Calculations with r2SCAN in VASP are used to find the pressure that brings the lattice parameter a of ScAlGaInAs4 (Pm) to 7.2738 Å, within 0.0030 Å. Calculations can be done at 0, 0.5, 1 and 2 GPa and at no other setting.

The first run, at 0 GPa, gives 7.2889 Å. It is known that pressure usually shortens the lattice parameters. With the current value too high, the search continues at 0.5 GPa, which yields 7.2735 Å. The result lies close enough to 7.2738 Å, so the search stops after two runs. Interpolation between the runs places an exact value of 7.2738 Å at about 0.490 GPa.